**Target ionisation energy for GaS (single layer) and the biaxial strain in its plane that yields it**

This entry searches for the biaxial strain in its plane at which GaS (single layer) has an ionisation energy of 6.222 eV, within 0.009 eV. All runs use RPBE in GPAW. Runs are available only at -1.2, 0, +1.2 and +2.4 %.

The first run is at 0 %. It gives 6.151 eV. The value is below the target. With one run the direction is not known, so the second run is at +2.4 %. Result: 6.040 eV. A straight line through the two latest runs meets the target at about −1.5 %. At −1.2 %, the nearest setting, the run gives 6.219 eV. This meets the target of 6.222 eV. No further runs.